Among 11 titanium-doped crystals, one with a maximum gap near the Fermi level of 3.48 eV within 0.10 eV is searched for. Each candidate is calculated in turn with PBEsol using VASP.

The distance to the site's neighbours of each candidate is known from earlier calculations and is listed below.

```
candidate  crystal structure                      defect  mean distance to neighbours (Å)
SnSeS                     C2  Ti-doped, cell of 24 atoms                           2.5534
ZnCo2S4               spinel  Ti-doped, cell of 28 atoms                           2.4072
Sc3InN4               I4/mmm  Ti-doped, cell of 32 atoms                           2.1497
Al3AsP2                 C222  Ti-doped, cell of 24 atoms                           2.4291
AlSb                wurtzite  Ti-doped, cell of 36 atoms                           2.6960
AlInAs2                   Cm  Ti-doped, cell of 24 atoms                           2.4846
Ta2O5                   Cmmm  Ti-doped, cell of 28 atoms                           1.9796
YScInN3                 P3m1  Ti-doped, cell of 24 atoms                           2.2017
ScAlO3                   R3c  Ti-doped, cell of 40 atoms                           2.0693
ScTaO4                I4_1md  Ti-doped, cell of 36 atoms                           1.9860
Ba4Nb2O9              P6_3/m  Ti-doped, cell of 30 atoms                           1.8420
```

Earlier results for titanium-doped crystals show that those with a larger distance to the site's neighbours mostly have a smaller maximum gap near the Fermi level. This is used to guide the choice of candidates.

First, Ti-doped YScInN3 is calculated. Its maximum gap near the Fermi level is 0.80 eV. The result is too low. Ti-doped Ba4Nb2O9, whose distance to the site's neighbours is smaller at 1.8420 Å, follows and gives 3.54 eV. This matches 3.48 eV within the tolerance, so the search is concluded with this crystal.